### Locating the pressure at which Ni3Pd (Cmmm) reaches a target lattice parameter b

Using PET-OMat-S in UPET, we look for the pressure at which the lattice parameter b of Ni3Pd (Cmmm) equals 4.19 Å to within 0.01 Å. Keep in mind that calculations can be run only at 0, 4, 8 and 16 GPa, so the answer has to be one of these settings.

Our starting point is 0 GPa, which gives 4.33 Å. The result so far is too high, and pressure usually shortens the lattice parameters. On that basis the search continues with 4 GPa, which returns 4.29 Å. A linear estimate from the last two runs puts the target near 14.0 GPa. We run at 16 GPa, the closest setting available, and get 4.19 Å. This is within the tolerance, so the search ends here.